Screening crystals of space group R3m for a set maximum zone-centre phonon frequency without LO shift

Candidate by candidate, PET-OMAD-S+D3(BJ) calculations in UPET 0.3.1 test 10 crystals of space group R3m for a maximum zone-centre phonon frequency without LO shift within 30.0 cm⁻¹ of 771.4 cm⁻¹. The mean atomic mass of every candidate is already known, as the table below lists.

| candidate | mean atomic mass (u) |
|---|---|
| ZnCdSe2 | 84 |
| ZnSiN2 | 30 |
| Al4B3As6N | 43 |
| Bi2TeSeS | 131 |
| Ga5As4P | 68 |
| Cd5Te2Se2S | 101 |
| Al2Ga3As2P3 | 51 |
| Zn4CdS5 | 53 |
| Sc2AlIn2N5 | 42 |
| AlBAsN | 32 |

Earlier data on crystals of space group R3m suggest that the mean atomic mass and the maximum zone-centre phonon frequency without LO shift move apart: a higher mean atomic mass mostly comes with a lower maximum zone-centre phonon frequency without LO shift. The choice of candidates follows this.

The search starts with ZnCdSe2. Its maximum zone-centre phonon frequency without LO shift is 222.0 cm⁻¹. Too low. We turn to ZnSiN2, whose mean atomic mass is lower at 30 u, and obtain 1022.7 cm⁻¹. To bring the value down, we try Al2Ga3As2P3, with a mean atomic mass of 51 u, which is higher. It returns 456.4 cm⁻¹. A linear estimate places the target at a mean atomic mass of about 39 u. The candidate nearest to that is Sc2AlIn2N5, at 42 u, and it gives 677.5 cm⁻¹. The result falls short. The next candidate, AlBAsN, has a lower mean atomic mass of 32 u and yields 869.8 cm⁻¹. For a crystal that meets the target of 771.4 cm⁻¹, the results and the search rule call for a mean atomic mass from 32 u to 42 u. That is where the search stops, because no untried candidate falls in the range. The closest value so far, 677.5 cm⁻¹, belongs to Sc2AlIn2N5.